### Selecting a crystal from crystals that contain gallium by its band gap

The target is a band gap of 2.84 eV, within 0.07 eV, and the candidates are 12 crystals that contain gallium. Calculations with r2SCAN+D3(BJ) in GPAW 26.7.0 are run for one candidate after another. The crystal structures used here were relaxed beforehand with r2SCAN.

The candidates are listed below together with their mean atomic mass, which does not need to be calculated.

\begin{tabular}{lrr}
\hline
candidate & structure & mean atomic mass (u) \\
\hline
GaCuSe2 & I-42d & 73 \\
AlGa5N6 & R3 & 38 \\
Ga3In2SbAs4 & Cm & 86 \\
GaIn & Aem2 & 92 \\
GaCuO2 & R-3m & 41 \\
GaInSe3 & P6\_3/mmc & 84 \\
Ga5As2P3 & C2 & 59 \\
GaAl3As4 & Amm2 & 56 \\
AlGaIn2Sb4 & Cm & 102 \\
Ga3AsP2 & P-3m1 & 58 \\
AlGa5Sb6 & C222 & 92 \\
GaAgHg2S4 & I-42m & 88 \\
\hline
\end{tabular}

Previous results for crystals that contain gallium point to a common trend, in which candidates with a higher mean atomic mass mostly have a smaller band gap. This trend is used to pick the next candidate. The search begins with AlGa5Sb6, which gives 0.65 eV. The result is below the target. The search therefore moves to a crystal with a lower mean atomic mass, AlGa5N6 (38 u), which gives 2.87 eV. With this result inside the tolerance, the crystal is identified, and the workflow stops after two runs.